Selecting among crystals that contain indium by mean nearest-neighbour distance

Task: find which of 10 crystals that contain indium has a mean nearest-neighbour distance of 2.6020 Å, within 0.0100 Å. Mean nearest-neighbour distance is calculated one candidate at a time with PET-OMAD-S in UPET.

The candidates, with their known mean atomic mass:

```
candidate              mean atomic mass (u)
In4SbAsP2 (I-42m)                      89.7
GaIn2As3 (Imm2)                        87.4
In4SbAs3 (P3m1)                       100.7
Al2GaInSb2P2 (Cm)                      68.0
In4Sb2AsP (R3m)                       101.1
AlGaIn2P4 (R3m)                        56.3
Y2AlInN4 (Pmm2)                        47.0
InIrBi (half-Heusler)                 172.0
YInN2 (P2_1/m)                         57.9
Ga3In3Sb5N (Cm)                        98.0
```

The choice is guided by earlier results for crystals that contain indium: where the mean atomic mass is higher, the mean nearest-neighbour distance is mostly larger as well.

First run: YInN2, giving 2.3250 Å. In4Sb2AsP follows, chosen for its higher mean atomic mass of 101.1 u. Result: 2.6644 Å. The last two results, joined by a straight line, point to a mean atomic mass of about 93.2 u. Next is In4SbAsP2 (89.7 u): 2.6085 Å. The target is met within the tolerance, and this crystal ends the search.